Calculations with PBEsol in VASP were used to find the biaxial strain in the (010) plane at which PbZrO3 (Amm2) attains a density of 7.79 g/cm³, within 0.01 g/cm³. Calculations can be performed only at the following settings: -1.6, -0.8, 0, +0.8 and +1.6 %.

Initially, a value of 8.10 g/cm³ was obtained at -1.6 %. Because stretching a crystal usually lowers its density, a value that is too high indicates on which side the next setting should lie. Accordingly, -0.8 % was tried, with a result of 8.02 g/cm³. A linear estimate from the last two runs places the target near +1.50 %. The run was made at +1.6 %, the closest setting available, and gave 7.80 g/cm³. The target of 7.79 g/cm³ was thus met within the tolerance, and no further runs were made.